**The basal-plane lattice thermal conductivity at 300 K of crystals of space group P-4m2: looking for a match**

Among 12 crystals of space group P-4m2, we are looking for one whose basal-plane lattice thermal conductivity at 300 K is 39.31 W/(m K), to within 2.00 W/(m K). Each candidate is calculated in turn with PBEsol in GPAW 26.7.0. For each candidate, the Debye temperature is already known from earlier calculations. The values are collected in the following table.

```
candidate  elastic Debye temperature (K)
Cd2SeS                            199.30
Be4Te3Se                          352.01
Si7Sn                             494.80
Zn2TeSe                           246.14
Al2SbP                            364.68
Si7Ge                             564.77
MgCdS2                            261.72
AlInP2                            375.34
Si3Ge                             518.63
AlInAs2                           294.28
MgCdTe2                           169.01
MgCdSe2                           204.25
```

When choosing among crystals of space group P-4m2, it helps that a higher Debye temperature has mostly gone with a higher basal-plane lattice thermal conductivity at 300 K in earlier results for such crystals. We let this guide the search.

We begin with Cd2SeS, which gives 9.92 W/(m K). The result is below the target. We therefore move to a higher Debye temperature and try Al2SbP (364.68 K), which gives 36.64 W/(m K). From a straight line through the previous two results, the target should sit at a Debye temperature near 381.21 K. The best match left is AlInP2, whose Debye temperature is 375.34 K, and it gives 38.35 W/(m K). With that, this crystal meets the target of 39.31 W/(m K), and no further candidates need checking.